The goal is a maximum zone-centre phonon frequency without LO shift of 235.9 cm⁻¹, within 5.0 cm⁻¹. The candidates are 10 crystals that contain palladium. We compute them one by one using PET-MAD-S 1.6 in UPET 0.3.1. First, the known values. Earlier calculations give each candidate's mean nearest-neighbour distance, as listed here.

```
candidate           mean nearest-neighbour distance (Å)
Pd2Pt4Ge3 (Amm2)                                  2.503
AgPdSnSb (P3m1)                                   2.746
CuPd2Sb (P-6m2)                                   2.624
PdSnBr6 (R-3)                                     2.608
LaPd2Si2 (I4/mmm)                                 2.620
Ta3Pd2 (I4/mmm)                                   2.744
InAuPd2 (P-3m1)                                   2.757
LiGaPdCl6 (P-31c)                                 2.411
InPd2Sb (P-6m2)                                   2.739
La2CuPdSb4 (P-4m2)                                2.951
```

Earlier results for crystals that contain palladium show a trend. Those with a larger mean nearest-neighbour distance mostly have a lower maximum zone-centre phonon frequency without LO shift. We use this to guide the choice.

First up is PdSnBr6, which gives 173.7 cm⁻¹. Too low. We move to LiGaPdCl6, whose mean nearest-neighbour distance is smaller at 2.411 Å. That gives 292.6 cm⁻¹. Fit a line through the two latest results. It suggests a mean nearest-neighbour distance of roughly 2.505 Å. Among the rest, Pd2Pt4Ge3 is closest with 2.503 Å. That gives 250.7 cm⁻¹. Here is where the search ends. The results so far, together with the rule we searched by, put the wanted crystal at a mean nearest-neighbour distance between 2.503 Å and 2.608 Å. None of the untried candidates falls in that window. The closest we got was Pd2Pt4Ge3, at 250.7 cm⁻¹. That took three runs in total.